**Crystals of space group Pmn2_1 and their refractive indices: finding the one we needed**

We had 12 crystals of space group Pmn2_1 and wanted one with a refractive index of 2.18, give or take 0.03. Each candidate took its own PBEsol calculation in the unnamed code, one after the other. Earlier calculations had already given us the band gap of all the candidates. They are listed here.

| candidate | band gap (eV) |
|---|---|
| LuHO2 | 4.38 |
| YHO2 | 4.95 |
| ZnAg2SiS4 | 1.33 |
| ScInN2 | 1.53 |
| HfGeO4 | 2.07 |
| Li2ZnSiS4 | 2.83 |
| ZnAu2SiS4 | 1.32 |
| CsRbPb2I6 | 2.35 |
| ZnCu2SiS4 | 1.36 |
| Zn2SeS | 1.53 |
| ZrGeO4 | 1.97 |
| Li2CdGeS4 | 2.28 |

Earlier work on crystals of space group Pmn2_1 had shown that a larger band gap mostly meant a lower refractive index, so we chose accordingly.

1. Our first calculation was for ZrGeO4 and gave a refractive index of 2.23.
2. It was too high, so we went for a crystal with a larger band gap. That was Li2CdGeS4, at 2.28 eV, and it came out at 2.25.
3. Against the rule, Li2CdGeS4 ended up further from the target, a reminder that band gap was not everything. We carried on. Since the result was above the target, we moved to a larger band gap and took CsRbPb2I6 (2.35 eV), which gave 2.25.
4. With the result above the target, we chose Li2ZnSiS4, which had a larger band gap at 2.83 eV, and got 2.19.

This was the crystal we wanted, so we stopped there.